Fermi velocity of Ta (bcc) as a function of pressure

Goal: find the pressure at which the Fermi velocity of Ta (bcc) equals 6.27 ×10⁵ m/s to within 0.01 ×10⁵ m/s. Method: PBEsol calculations in Elk 10.4.9. Only the following settings can be used in a run: 0, 1.5, 3 and 4.5 GPa.

At 0 GPa, the first run gives 6.11 ×10⁵ m/s. The result of the first run, made at the edge of the range of settings, was below the target. This leaves settings on one side only. Of these, 1.5 GPa is run next, with the result 6.17 ×10⁵ m/s.

A linear estimate from the last two runs puts the target near 4.0 GPa. We use the closest available setting, 4.5 GPa. It gives 6.27 ×10⁵ m/s. This is within the tolerance, so the search ends.